# Adjustment of biaxial strain in the (0001) plane toward a set minimum direct gap for Li2NbBiO6 (R-3)

At which biaxial strain in the (0001) plane does the minimum direct gap of Li2NbBiO6 (R-3) come to 1.719 eV, within 0.008 eV? This was answered with PBEsol calculations in VASP. Runs were possible only at 0, +0.8, +1.6 and +2.4 %.

Run 1 was made at +1.6 % and gave 1.663 eV. The value was below the target. With a single run the direction was unknown, so a second run followed at +0.8 %, giving 1.704 eV. The last step went the right way but not far enough, so the next run was at 0 %. It gave 1.742 eV. No setting met the tolerance. The target of 1.719 eV lay between the results for 0 % and +0.8 %, two neighbouring settings, but neither result came within the tolerance. The closest was +0.8 %, at 1.704 eV. A linear interpolation between the two results reached the target at about +0.48 %.

All runs described above are listed below in the order in which they were made.

| strain (%) | minimum direct gap (eV) |
|---|---|
| 1.6 | 1.663 |
| 0.8 | 1.704 |
| 0 | 1.742 |